Selecting among crystals that contain vanadium by mean nearest-neighbour distance

Which of 13 crystals that contain vanadium has a mean nearest-neighbour distance of 2.531 Å, within 0.030 Å? To answer this, the candidates are calculated one at a time with rSCAN in VASP. The candidates and their known values of mean atomic mass are shown below.

| candidate | structure | mean atomic mass (u) |
|---|---|---|
| VMnAlCo | F-43m | 47.95 |
| Rb2NbVO6 | Fm-3m | 41.08 |
| TaV | P-3m1 | 115.95 |
| VCu | CsCl type | 57.24 |
| ZrTi2VSi8 | Pmm2 | 38.55 |
| VB2 | P6/mmm | 24.19 |
| K2NbVO6 | Fm-3m | 31.80 |
| VCoSi | half-Heusler | 45.99 |
| V3Mo | Fm-3m | 62.19 |
| TaVB4 | Immm | 45.86 |
| VInO4 | Cmmm | 38.29 |
| VSnO4 | Pnc2 | 38.94 |
| Nb4VC2N3 | P-6m2 | 48.86 |

Earlier work on crystals that contain vanadium gives a rule. A higher mean atomic mass mostly means a larger mean nearest-neighbour distance. The search follows this rule.

The first calculation is for Nb4VC2N3. Its mean nearest-neighbour distance is 2.204 Å. The result is too low. The next candidate is VCu, with a higher mean atomic mass of 57.24 u. It gives 2.541 Å. The value is close enough to 2.531 Å. This crystal is therefore the answer.